### Finding the biaxial strain in the (001) plane at which ZnGa2CdCu2S6 (P1) reaches a given band gap

At what biaxial strain in the (001) plane does the band gap of ZnGa2CdCu2S6 (P1) reach 0.87 eV, to within 0.01 eV? We answer this with calculations using G0W0@PBE in VASP. The crystal structures used here had been relaxed beforehand with another method, HSE06. We are restricted to the settings -2.4, -1.2, 0, +1.2 and +2.4 %, and no other runs can be performed.

The first run, at 0 %, gives 1.03 eV.

That lies too high, but with only one result we cannot yet tell which way to move. A second run at +1.2 % gives 0.96 eV.

A straight line through the last two runs reaches the target at about +2.7 %. The nearest available setting is +2.4 %, and it gives 0.87 eV.

The result is within the tolerance of the target, so we stop here, having made three runs.